We want to find the strain along [1-100] under uniaxial stress that brings the uniaxial stress of YB2 (P6/mmm) to −3.06 GPa, within 0.50 GPa. The uniaxial stress is calculated with rSCAN, using VASP. Only the settings -1.5, -0.75, +0.75 and +1.5 % can be used for the calculations.

At +0.75 %, the first calculation gives 2.60 GPa. The value so far is too high. Since more stretching needs more tensile stress, the next run moves to −1.5 %, which gives −5.61 GPa. Drawing a straight line through the last two results gives about −0.80 % for the target. The closest setting that can be run is −0.75 %. It gives −2.74 GPa. The value falls within the tolerance of the target, which completes the search in three runs.